Si2N2O (Cmc2_1): which pressure gives a band gap of 6.145 eV, to within 0.040 eV? Calculations with SCAN in VASP should answer this. Only 0, 4, 8 and 16 GPa can be run, and nothing else is available.

First run at 0 GPa: 5.598 eV. A value below the target at the end of the range leaves only one direction open. The run with 8 GPa comes next and gives 6.153 eV. Inside the tolerance, so search finished. Total: two runs.